Target: a Fermi velocity of 9.62 ×10⁵ m/s for Al2CuAg (Cm), within 0.01 ×10⁵ m/s. The strain along [001] under uniaxial stress is varied in PBEsol runs with Quantum ESPRESSO. The structures were relaxed beforehand with PBE, a different method. The only available settings are -0.8, 0, +0.8 and +1.6 %.

At -0.8 %, the first run gives 9.90 ×10⁵ m/s. Because the first run already sits at the end of the available range and its result is too high, the search continues on the one remaining side with 0 %, which yields 9.87 ×10⁵ m/s.

The last step went the right way but not far enough, so the next run goes further, to +1.6 %: 9.62 ×10⁵ m/s. This is within tolerance of the target, so the search ends.

Below are all runs from this page, in the order they were made.

| strain (%) | mean Fermi velocity (×10⁵ m/s) |
|---|---|
| -0.8 | 9.90 |
| 0 | 9.87 |
| 1.6 | 9.62 |